We want to know at which biaxial strain in the (001) plane the volume per atom of ZrTi4N5 (I4/m) reaches 9.7 Å³, within 0.1 Å³. We answer this with PBEsol calculations in VASP 6.6.1. Runs are available at -1, 0, +1 and +2 % and at no other settings.

At 0 %, the starting point, the calculation yields 9.9 Å³.

The value obtained so far is too high. Since stretching a crystal usually gives it more volume, the next run uses -1 %, which gives 9.7 Å³. This is within the tolerance, so the search is complete.